To find the strain along [1-100] under uniaxial stress for which the density of Ta2NbN3 (P-6m2) is 12.597 g/cm³ (within 0.010 g/cm³), I ran a series of PBE calculations in VASP. Only -1.6, -0.8, 0, +0.8 and +1.6 % can be used as settings.

The first run, at 0 %, gives 12.567 g/cm³. I found the value to be too low. As stretching a crystal usually lowers its density, the next setting to try was -0.8 %, and it gave 12.624 g/cm³. No available setting meets the tolerance. The target of 12.597 g/cm³ lies between the results for -0.8 % and 0 %, which are neighbouring settings, but neither is close enough. The closer of the two is -0.8 %, with 12.624 g/cm³. A straight line between the two results reaches the target at about -0.42 %.